## Search over thickness of a film with (10-10) faces for a chosen electron affinity of GaAs (wurtzite)

This entry records a search over thickness of a film with (10-10) faces for GaAs (wurtzite). The target is an electron affinity of 4.02 eV, within 0.02 eV, and each run is a PBE calculation in VASP. Before these calculations I relaxed the structures with PBEsol. The available runs cover 3.5, 6.9, 10.4 and 13.9 Å and nothing in between.

At 10.4 Å the result is 3.89 eV. The value is too low. With a single run I cannot tell the direction, so I make a second run at 6.9 Å, which gives 3.85 eV.

The value moved the wrong way, so the next run is at 13.9 Å, on the opposite side: 4.01 eV. This result meets the target within the tolerance, and three runs were enough.